There are 9 crystals of space group R-3m that contain sulfur to choose from. The aim is a minimum direct gap of 3.2 eV, within 0.1 eV. Candidates are calculated one after the other with r2SCAN in VASP 6.6.1. Before these calculations, the structures were relaxed with another method. That method was PBEsol.

For every candidate, the mean atomic mass is known beforehand. The following table gives it.

```
candidate  mean atomic mass (u)
CdPbS2                     95.9
CdPb3S4                   107.8
KYS2                       48.0
InTlS2                     95.8
MgPbS2                     73.9
SrCd4S5                    69.8
ZnPbS2                     84.2
HgPbS2                    118.0
SrCa4S5                    40.8
```

Earlier results for crystals of space group R-3m that contain sulfur show a pattern. Those with a higher mean atomic mass mostly have a smaller minimum direct gap. This guides our choice among them.

We start with ZnPbS2. The calculation gives 1.4 eV. This is below the target. A lower mean atomic mass should help. SrCa4S5 has a mean atomic mass of 40.8 u, and its result is 3.5 eV. A linear estimate from the last two results points to a mean atomic mass of about 47.0 u. The closest remaining candidate is KYS2, with 48.0 u. Its result is 3.4 eV. Drawing a straight line through the two latest results gives a mean atomic mass of about 62.4 u. The nearest candidate left is SrCd4S5, with a mean atomic mass of 69.8 u. Its result is 1.4 eV. The closest result of the search was 3.4 eV, found for KYS2. By the guiding rule and the values obtained, the wanted mean atomic mass lies between 48.0 u and 69.8 u. None of the untried candidates reaches that range. The search ends at this point.